This brief records a search for the strain along [1-100] under uniaxial stress that brings the transverse strain of GaN (wurtzite) to −0.4 %, to within 0.1 %, using Stillinger-Weber as implemented in LAMMPS 22 Jul 2025. The runs were restricted to -3, -1.5, +1.5 and +3 %, and no other settings can be evaluated.

Starting at −3 %, the value obtained is 0.8 %. At this stage the result is too high. It is known that a crystal that is stretched in one direction usually shrinks across it. The search therefore moves to −1.5 %, where the value is 0.4 %.

A linear estimate from the last two results places the target near +1.5 %. At +1.5 %, the closest setting available, the value is −0.4 %. With this result inside the tolerance, the search stops.